Locating the biaxial strain in the (010) plane at which ScAlN2 (C2/m) attains a prescribed in-plane stress

For ScAlN2 (C2/m), the aim is to find the biaxial strain in the (010) plane at which the in-plane stress comes to 2.71 GPa within 0.60 GPa. Calculations with CHGNet 0.3.0, carried out in the chgnet package, settle the matter. It should be kept in mind that the available settings are restricted to -1.6, -0.8, +0.8 and +1.6 %, and no calculation can be performed between or beyond them.

Starting at −0.8 %, one obtains −3.01 GPa.

It is known that more stretching needs more tensile stress. With the current value too low, this fixes the side on which the search must continue, and the run with +0.8 % returned 2.89 GPa.

That is close enough to 2.71 GPa, so no further run is needed.